To see where the lattice parameter a of Mg (hcp) comes to 3.190 Å within 0.002 Å, I varied the pressure and calculated each case with RPBE in VASP 6.6.1. Runs are possible only at 0, 0.5, 1 and 1.5 GPa.

At 0 GPa, the first result was 3.233 Å. The last result was too high, and since pressure usually shortens the lattice parameters, 0.5 GPa was the sensible next setting. That run gave 3.218 Å.

From a linear estimate based on the last two results, the target should lie near 1.43 GPa. I ran the closest available setting, 1.5 GPa, and got 3.189 Å. That falls within the tolerance, so I did not need further runs. It took three runs in all.

I have put all of these runs in a table below, in the order they were done.

```
pressure (GPa)  a (Å)
0               3.233
0.5             3.218
1.5             3.189
```